The Young's modulus of 11 crystals of three elements is calculated one candidate at a time, with SevenNet-l3i5 in SevenNet, until one comes within 6.00 GPa of 44.81 GPa.

The table below lists the mean nearest-neighbour distance of each candidate as obtained in earlier calculations.

| candidate | mean nearest-neighbour distance (Å) |
|---|---|
| Si7Ge3Pb2 (Cm) | 2.49 |
| SrMg2N2 (P4mm) | 2.18 |
| ScTaO4 (P2_1/c) | 2.01 |
| Cu3Ag3Sn2 (Pmm2) | 2.78 |
| Al2CoCu2 (R3m) | 2.53 |
| Al4SbAs3 (Amm2) | 2.52 |
| AlCuPt2 (I-4m2) | 2.64 |
| WMoC (I-4m2) | 2.10 |
| Ga3In2P5 (C2) | 2.43 |
| FeCoNi (P2/m) | 2.48 |
| Ca3ZnO4 (P4/mmm) | 2.25 |

Earlier results for crystals of three elements show that a larger mean nearest-neighbour distance mostly goes with a lower Young's modulus. This tendency guided the choice of candidates.

The first calculation, for Si7Ge3Pb2, yields a Young's modulus of 52.87 GPa.

Since the result is too high, Al4SbAs3 is chosen next for its larger mean nearest-neighbour distance of 2.52 Å. Its calculated value is 73.54 GPa.

Contrary to the rule of thumb, Al4SbAs3 gives a value further from the target. The mean nearest-neighbour distance is therefore not the sole factor, and the search goes on. To lower the result, a candidate with a larger mean nearest-neighbour distance is selected: AlCuPt2 (2.64 Å), giving 83.64 GPa.

AlCuPt2 does not follow the rule of thumb, as its result lies further from the target. Factors other than the mean nearest-neighbour distance thus contribute. The search proceeds. To lower the result, a candidate with a larger mean nearest-neighbour distance is selected: Cu3Ag3Sn2 (2.78 Å), giving 45.67 GPa.

This crystal is therefore the one sought.